Strain along [010] under uniaxial stress as a control on the density of AlFePtRh (Pmmm)

Using PBEsol in VASP, we look for the strain along [010] under uniaxial stress that brings the density of AlFePtRh (Pmmm) to 11.64 g/cm³, within 0.01 g/cm³. The answer has to come from a fixed set of settings, because runs are possible only at 0, +1, +2 and +3 %.

We begin at 0 %, which gives 11.70 g/cm³. The value so far is too high. Since stretching a crystal usually lowers its density, we move to +2 %, which gives 11.64 g/cm³. The result matches 11.64 g/cm³ within the tolerance, which ends the search.